The question is which biaxial strain in the (0001) plane brings the strain normal to the plane of Mg2AsCl (P3m1) to -1.3 %, within 0.1 %. Calculations with PBE+D3(BJ) in SIESTA answer it. The available settings are -2.4, -1.2, +1.2 and +2.4 %. No others can be run.

Run one is at +1.2 %. It gives -0.7 %. So far the result is too high. Since a crystal that is stretched in a plane usually gets thinner across it, the next setting is +2.4 %. It gave -1.3 %. This is close enough to -1.3 %. The search is complete.